Our goal is a crystal with a formation energy of −2.5882 eV/atom, within 0.1000 eV/atom, chosen from 10 crystals that contain tantalum. The calculations use PBE in VASP 6.6.1, and we run them for one candidate at a time. The following table gives one value per candidate: its mean nearest-neighbour distance, as found in earlier calculations.

| candidate | mean nearest-neighbour distance (Å) |
|---|---|
| TaSiC2 (Pm) | 1.9526 |
| TiTa3Si4 (Pm-3m) | 2.5693 |
| Ta4AlTe4Se4 (F-43m) | 2.5772 |
| Ti2TaC3 (Immm) | 2.1807 |
| TiTa2N3 (P-6) | 2.0747 |
| ScTaO4 (C2/m) | 1.9501 |
| TaPO5 (P4/nmm) | 1.6216 |
| Li2TaNbO6 (C2/c) | 1.9830 |
| Ta2Se5 (Pmm2) | 2.4793 |
| Ta3NbSe10 (P4mm) | 2.4506 |

Among crystals that contain tantalum, a larger mean nearest-neighbour distance mostly goes together with a higher formation energy, as earlier results show. This gives us a useful hint for choosing the next candidate. We start with TiTa2N3, whose formation energy comes out as −1.2933 eV/atom. Since the value exceeds the target, the next candidate should have a smaller mean nearest-neighbour distance. The calculation for ScTaO4, whose mean nearest-neighbour distance is 1.9501 Å, gives −3.2019 eV/atom. The last two results define a straight line, and that line meets the target at a mean nearest-neighbour distance of about 1.9902 Å. Of the remaining candidates, Li2TaNbO6, with 1.9830 Å, is the best match. It gives −2.6280 eV/atom. This falls within the tolerance, so the search is complete after three runs, and this crystal is our answer.